At which strain along [010] under uniaxial stress does Ga5SbAs4 (Cm) have a volume per atom of 23.544 Å³, within 0.030 Å³? Calculations with PBEsol in the unnamed plane-wave code provide the answer. The calculations can only be run at the following settings: -1.5, 0, +1.5 and +3 %.

The search begins at 0 %, where the value is 23.753 Å³. As stretching a crystal usually gives it more volume, and the present value is too high, the search moves towards -1.5 %. With this setting we obtain 23.558 Å³. The result therefore meets the target of 23.544 Å³ within the tolerance, and we end the search.